Finding the pressure at which Ga2BiAs (P-4m2) reaches a set change in volume per atom

At which pressure does the change in volume per atom of Ga2BiAs (P-4m2) come to -2.9 %? The tolerance is 0.1 %. Runs are done with PBEsol in the unnamed code. The choice is limited to 0.5, 1, 1.5 and 2 GPa. Runs at other settings are not possible.

The first run is at 1.5 GPa. It gives -2.2 %. The value lies above the target. A second run at 1 GPa should show the direction. It gives -1.5 %.

A straight line through the last two runs reaches the target at about 2.00 GPa. The nearest available setting is 2 GPa. It gives -2.9 %. This lies within the tolerance. The search ends.